# Search over biaxial strain in the (0001) plane for a chosen volume per atom of Li2ZrF6 (P-31m)

This entry records a search over biaxial strain in the (0001) plane for Li2ZrF6 (P-31m). The target is a volume per atom of 10.91 Å³, within 0.01 Å³, and each run is a PBEsol calculation in VASP. The available runs cover -1, -0.5, 0, +0.5 and +1 % and nothing in between.

Starting at 0 %, I obtain 11.01 Å³. At this point the value was too high, and it is known that stretching a crystal usually gives it more volume. Following that, I tried −1 %, which gave 10.87 Å³.

From a straight line through the last two runs I expect the target near −0.71 %, so I go to −0.5 %, the closest available. The result is 10.94 Å³. The search ends without a match. The target, 10.91 Å³, falls between the results for the neighbouring settings −1 % and −0.5 %, and neither of them is close enough. I list −0.5 % as the nearest, with 10.94 Å³. Interpolating linearly between the two, I would expect the target at about −0.71 %.